At which pressure does the volume per atom of Al2GaInO6 (R3) reach 9.99 Å³, within 0.02 Å³? Calculations with PBE in VASP 6.6.1 answer this. The data set covers 0, 2, 4 and 6 GPa and no other settings.

The search begins at 0 GPa, with a result of 10.13 Å³. The value so far is too high. Since pressure lowers the volume per atom, the next run uses 2 GPa. It gives 10.03 Å³. The last step helped, but not enough. Next is 4 GPa. It gives 9.93 Å³. No setting meets the target. 2 GPa and 4 GPa are neighbours, and the target of 9.99 Å³ lies between their results. Neither result is within the tolerance. The closest is 2 GPa, with 10.03 Å³. A straight line between the two results reaches 9.99 Å³ at about 2.8 GPa.